This part of the report searches 12 crystals of space group Fmmm that contain tungsten for one with a lattice parameter a of 3.176 Å, within 0.001 Å, and the lattice parameter a of each candidate is calculated in turn with EAM in LAMMPS. Since the mean atomic mass is already available for every candidate, it is given in the following table.

```
candidate  mean atomic mass (u)
TaW6                        183
W5Mo2                       159
TiW2                        139
Ti3W4                       126
AgW4                        169
W4Mo                        166
W3Mo4                       134
Ti2W5                       145
TiW6                        164
WMo6                        109
TaW4                        183
W2Mo                        155
```

Earlier results for crystals of space group Fmmm that contain tungsten show that those with a higher mean atomic mass mostly also have a larger lattice parameter a, and this trend was used to guide the choice of candidates.

The search begins with WMo6, for which the calculation gives 3.154 Å. The result is too low, which points to a higher mean atomic mass. The next candidate is therefore AgW4, with a mean atomic mass of 169 u, and it gives 3.157 Å. Because the last result is too low, TaW6 was taken next, as its mean atomic mass of 183 u is higher, and the calculation gives 3.176 Å. As this falls within the allowed deviation from 3.176 Å, this crystal is the one that was sought, and the search stopped here.